For Ta3Nb2VN6 (P3) we search for the biaxial strain in the (0001) plane that gives a density of 10.76 g/cm³ within 0.03 g/cm³. Each run is an r2SCAN calculation in VASP. Calculations can be done at -1.2, 0, +1.2 and +2.4 %, and at no other setting.

Starting point: +2.4 %, which gives 10.37 g/cm³.

Our last value was too low, and since stretching a crystal usually lowers its density, we know where to look next. The run at 0 % gives 10.77 g/cm³. That is within the tolerance, so the search ends here.